Target: a mean nearest-neighbour distance of 2.1347 Å ± 0.0010 Å for Sr2PtTeO6 (I4/m). Runs with PBEsol in CP2K vary the pressure until the target is met. Runs are possible only at 0, 2, 4 and 6 GPa.

At 0 GPa, the first result is 2.1596 Å. Because pressure usually brings the atoms closer together, a value that is too high calls for a step toward 4 GPa. That run yields 2.1428 Å. The linear estimate from the last two runs is about 5.9 GPa. We run at 6 GPa, the closest available setting, and get 2.1350 Å. That is within the tolerance. The search ends after three runs.